The task was to find the share of In replaced by Al at which the density of In2PO5 (P-1) reached 4.6 g/cm³, within 0.1 g/cm³. This was answered with calculations using r2SCAN in VASP 6.6.1. Runs could be carried out only at 0, 25, 50, 75 and 100 %.

The first run, at 0 %, gave 5.6 g/cm³.
The first result, obtained at the end of the available range, was too high. Only one direction was left to search, and 50 % was tried next. It gave 4.6 g/cm³.
This was within the tolerance, and the search ended there.